For TiOsP (P-62m), which biaxial strain in the (10-10) plane gives a density of 11.19 g/cm³? A result within 0.02 g/cm³ counts. We find out with PBEsol in GPAW 26.7.0. Pick from -3, -2, -1 and 0 %. Those are the only settings we can run.

Our first setting is 0 %. It gives 10.91 g/cm³. The last value was too low. Since stretching a crystal usually lowers its density, the right move is toward -1 %. The result there is 11.05 g/cm³. A straight line through the last two points meets the target at roughly -2.0 %. So we try -2 % next. The result is 11.18 g/cm³. The search ends here, after three runs, since this result meets the target within the tolerance.